**Searching crystals of three elements for a target maximum zone-centre phonon frequency without LO shift**

We calculate the maximum zone-centre phonon frequency without LO shift of 12 crystals of three elements with r2SCAN in GPAW 26.7.0, one candidate at a time, until one comes within 9 cm⁻¹ of 427 cm⁻¹. From earlier calculations, the mean nearest-neighbour distance of every candidate is already known:

```
candidate,structure,mean nearest-neighbour distance (Å)
Li2IBr,P4/mmm,2.88
HfNiSi,half-Heusler,2.49
LiMgSn,half-Heusler,2.77
MgCuSb,half-Heusler,2.68
KNaSe,P4/nmm,3.09
BaCu2S2,I4/mmm,2.58
CuAu2Sn,Heusler,2.85
NaCrSe2,R-3m,2.67
LiMgAl,half-Heusler,2.72
LuNi2Si2,I4/mmm,2.42
YRh2Si2,I4/mmm,2.54
Li2InPb,Heusler,3.00
```

Previous results for crystals of three elements show maximum zone-centre phonon frequency without LO shift mostly decreasing as mean nearest-neighbour distance increases, so the candidates are chosen with that in mind.

Our first calculation is for Li2InPb, with a result of 272 cm⁻¹.

The result is below the target. Next is MgCuSb, whose mean nearest-neighbour distance is smaller at 2.68 Å, and it comes out at 214 cm⁻¹.

With MgCuSb, the result moved away from the target. The mean nearest-neighbour distance is a useful guide here, but not a complete one. Since we fell short, the next choice is LuNi2Si2, with a smaller mean nearest-neighbour distance of 2.42 Å. Its result is 430 cm⁻¹.

That matches 427 cm⁻¹ within the tolerance, so this crystal is the one, found after three runs.